Suppose we need LiZnP (half-Heusler) with a mean nearest-neighbour distance of 2.445 Å, within 0.006 Å. Which pressure achieves this? Calculations with PET-OMat-S in UPET will tell. Calculations are available only at the following settings: 0, 4, 8 and 12 GPa.

We begin at 0 GPa and obtain 2.490 Å. The value so far is too high. Because pressure usually brings the atoms closer together, the next setting should lie on the side this indicates, so we try 4 GPa. It gives 2.443 Å. Since this result is within the tolerance of the target, no further run is needed.